### Selecting from crystals that contain lead by mean nearest-neighbour distance

Using GPAW with PBEsol, we calculate the mean nearest-neighbour distance of one candidate at a time until one of the 10 crystals that contain lead comes within 0.0400 Å of 2.0869 Å. We do know one thing in advance: the mean atomic mass of each candidate, listed below.

```
candidate,structure,mean atomic mass (u)
CaZr2PbO6,Pmm2,53
Rb2SnPbIBr5,Pmmm,102
SnPbSe2,R-3m,121
HgPb2S3,P3m1,119
SiSn2Pb,P-4m2,118
Zn2Pb2As3P,C2,100
SnPb,rock salt,163
SnPbF4,R-3m,67
Ba2NbPbO6,P4/mmm,67
HgMo4Pb,C2/m,132
```

For crystals that contain lead, earlier results give a useful rule: the mean atomic mass and the mean nearest-neighbour distance mostly rise together, so a higher mean atomic mass points to a larger mean nearest-neighbour distance. We let this guide the search.

The first candidate is HgPb2S3, and its mean nearest-neighbour distance comes out as 2.6718 Å.

Since we are above the target, we move to a lower mean atomic mass. The candidate is SnPbF4 (67 u), and it gives 2.5107 Å.

That is too high, so we turn to a crystal with a lower mean atomic mass: CaZr2PbO6, with 53 u. It gives 2.0977 Å.

This crystal meets the target of 2.0869 Å within the tolerance, so it is the one we were looking for. The search took three runs.